### Finding the share of Sc replaced by Al that gives Y2Sc3InN6 (C2/m) a chosen lattice parameter b

The lattice parameter b of Y2Sc3InN6 (C2/m) depends on the share of Sc replaced by Al. We look for the share of Sc replaced by Al that gives 3.2839 Å, within 0.0060 Å. For this we run PBEsol calculations in VASP. The runs are limited to 0, 33.3, 66.7 and 100 %.

A first run at 66.7 % gives 3.1864 Å. The result is below the target. We do not yet know the direction. A second run at 33.3 % gives 3.2398 Å. By a straight line through the last two points, the target lies at about 6 %. We run at 0 %, the nearest setting. This gives 3.2847 Å. The value lies within the tolerance. We stop after three runs.